Which of 10 crystals of space group I-4m2 has a lattice thermal conductivity at 300 K of 45 W/(m K), within 2 W/(m K), was determined by calculating the lattice thermal conductivity at 300 K of the candidates one by one with PET-MAD-S 1.6 in UPET.

The Debye temperature of each candidate, as known from earlier calculations, is listed in the following table.

```
candidate,elastic Debye temperature (K)
Ga2InBi2As,197
GaB2P3,732
Ga2InAsP2,334
Al2GaAsP2,436
GaIn2P3,329
Zn3Be2SeS4,424
Al2GaAs3,358
Zn3Cd2SeS4,263
Mg3SeS2,325
Al3AsP2,475
```

Among crystals of space group I-4m2, a higher Debye temperature has been found in earlier results to go mostly with a higher lattice thermal conductivity at 300 K, and the selection was guided accordingly.

The first candidate was Zn3Be2SeS4, for which a lattice thermal conductivity at 300 K of 25 W/(m K) was obtained. A crystal with a higher Debye temperature was required, since the result was too low. For Al3AsP2, with 475 K, the calculation yielded 56 W/(m K). Fitting a straight line to the last two results pointed to a Debye temperature of about 457 K. Next was Al2GaAsP2, with 436 K, the nearest available. Result: 45 W/(m K). Agreement within the tolerance was thereby obtained, and the search among the crystals was ended after three runs.